## Screening crystals of space group C2/m by formation energy

Task: among 12 crystals of space group C2/m, find one with a formation energy of -0.87 eV/atom to within 0.07 eV/atom. Candidates are calculated one after another with PBE in SIESTA 5.4.2. For a start, here is the mean nearest-neighbour distance of each candidate from earlier calculations.

```
candidate   mean nearest-neighbour distance (Å)
In3Pb2                                     3.41
W3Mo2                                      2.75
Al4Ir3                                     2.54
Nb4C3N2                                    2.09
NaLiCO3                                    1.61
TiIr3O8                                    1.98
Ca6AlAu                                    3.16
Na6ZnCd2                                   3.02
Li2CO3                                     1.57
Ta3Nb4N7                                   2.18
Hf6SiSnO16                                 2.02
Ti5MoC6                                    2.16
```

Earlier work on crystals of space group C2/m suggests a rule of thumb: where the mean nearest-neighbour distance is larger, the formation energy is mostly higher too. We follow it here.

Starting with NaLiCO3: -1.75 eV/atom. Too low, so we chose Ti5MoC6, with a larger mean nearest-neighbour distance of 2.16 Å. It gives -0.83 eV/atom. This one fits -0.87 eV/atom within the tolerance, so the search ends here after two runs.